For 10 crystals of the CsCl type I look for a volume per atom of 14.502 Å³, allowing 0.100 Å³. The volume per atom is calculated in VASP with mBEEF, one candidate after another.

The mean atomic mass of each candidate is already known and is listed below.

```
candidate,mean atomic mass (u)
CoNi,58.8
PtRu,148.1
VMo,73.4
AgRu,104.5
GaPt,132.4
VRe,118.6
VCr,51.5
CuPt,129.3
FeCo,57.4
AgPt,151.5
```

I choose candidates with the help of earlier results for crystals of the CsCl type: in these, the mean atomic mass and the volume per atom mostly rise together, so a higher mean atomic mass points to a larger volume per atom. The first candidate is VRe, and its volume per atom comes out as 13.544 Å³. That is too low, so I turn to a crystal with a higher mean atomic mass: GaPt, whose mean atomic mass is 132.4 u. It gives 14.474 Å³. The search is complete after two runs, since this is the crystal sought.